This workflow searches for the biaxial strain in the (0001) plane that brings the in-plane stress of TiSiC2 (P3m1) to -3.3 GPa (tolerance 0.6 GPa). Each run is a PBE calculation in Quantum ESPRESSO 7.5. The permitted settings are fixed at -2, -1, +1 and +2 %, and no other values can be requested.

We start at -2 %, which gives -6.7 GPa. At this point the result is too low. It is known that more stretching needs more tensile stress, so the search moves to -1 %, obtaining -3.2 GPa. This meets the target of -3.3 GPa within the tolerance, which concludes the search.